**Finding the biaxial strain in its plane at which BiSbSe3 (single layer) reaches a target band gap**

The aim of this numerical experiment is to find the biaxial strain in its plane at which the band gap of BiSbSe3 (single layer) reaches 0.765 eV, within 0.020 eV, using HSEsol calculations in VASP. Before these calculations, the crystal structures had been relaxed with PBE. The setup permits computations at 0, +1, +2 and +3 %, and no further settings are included in the series.

A first calculation at 0 % gives a value of 0.996 eV. The extreme setting used in the first run produced a value that was too high, which leaves only one side of the range open. The run with +1 % follows and gives 0.880 eV.

Fitting a straight line to the last two results suggests a setting of about +2.0 %. The run at +2 %, which is closest to this estimate, gives 0.770 eV. With this value inside the tolerance, the search is complete after three runs.